The aim is to find the pressure that brings the lattice parameter a of ZrTi6PtSi8 (Pm) to 5.000 Å, with a tolerance of 0.003 Å. Runs were done with r2SCAN in VASP. The available settings are limited to 0, 2.5, 5 and 7.5 GPa.

The first run, at 7.5 GPa, gives 4.961 Å. The value so far is too low. Since pressure usually shortens the lattice parameters, the next run uses 2.5 GPa, which gives 5.000 Å. This falls within the tolerance, so the search is complete after two runs.